The pressure is varied for ZnAu (CsCl type). The aim is a mean nearest-neighbour distance of 2.655 Å, with a tolerance of 0.003 Å. SIESTA 5.4.2 computes each run with LDA. We can run the calculation at 0, 5, 10 and 15 GPa, and at no other setting.

A run at 15 GPa comes first. It returns 2.618 Å.
The value so far is too low. We know that pressure usually brings the atoms closer together. The next setting is therefore 10 GPa. It gives 2.636 Å.
The linear estimate from the last two runs is about 4.7 GPa. We run the nearest setting, 5 GPa. The result is 2.657 Å.
The result is close enough to 2.655 Å. No further run is needed.